The question is which of 8 crystals of the NiAs type has a maximum zone-centre phonon frequency without LO shift of 317.68 cm⁻¹, within 7.00 cm⁻¹. The maximum zone-centre phonon frequency without LO shift is calculated with AM05 in SIESTA, one candidate at a time.

Earlier calculations give the volume per atom for every candidate. The table lists them.

| candidate | volume per atom (Å³) |
|---|---|
| CoBi | 18.3 |
| NiAs | 14.0 |
| PbTe | 34.7 |
| PbS | 26.7 |
| NiP | 12.1 |
| PbSe | 29.6 |
| NiSb | 17.0 |
| NiBi | 19.1 |

Earlier results for crystals of the NiAs type show a trend. Those with a larger volume per atom mostly have a lower maximum zone-centre phonon frequency without LO shift. This guides the choice of candidates.

PbTe is calculated first. It gives 113.94 cm⁻¹. Too low. The next pick is NiAs, whose volume per atom is smaller, at 14.0 Å³. It gives 317.90 cm⁻¹. The condition is fulfilled by this crystal. No further candidates are examined.